# Search of crystals that contain oxygen for a target mean nearest-neighbour distance

Candidates: 11 crystals that contain oxygen. The mean nearest-neighbour distance of each is calculated in turn with PET-OMAD-S in UPET until one reaches 2.04 Å within 0.02 Å.

For guidance, the already known mean atomic mass of the candidates is tabulated below.

| candidate | structure | mean atomic mass (u) |
|---|---|---|
| NaLi3Cr2O8 | C2/m | 20 |
| AlBiO3 | R3c | 57 |
| HgAs2O6 | P-31m | 50 |
| Y2AsPO8 | I-4m2 | 34 |
| SiGeO4 | P-6m2 | 27 |
| BaReO3 | P6_3mc | 74 |
| LiNiO2 | I4_1/amd | 24 |
| BaMoO3 | cubic perovskite | 56 |
| YPO4 | I4_1/amd | 31 |
| BaTiO3 | R3m | 47 |
| SrTiO3 | P4mm | 37 |

Earlier results for crystals that contain oxygen show that a higher mean atomic mass mostly goes with a larger mean nearest-neighbour distance. This guides the choice among crystals that contain oxygen. First run: NaLi3Cr2O8, giving 1.77 Å. The last value is too low. Moving to a higher mean atomic mass, the next candidate is BaTiO3, with 47 u. It gives 2.05 Å. This crystal is the one sought. The search is complete.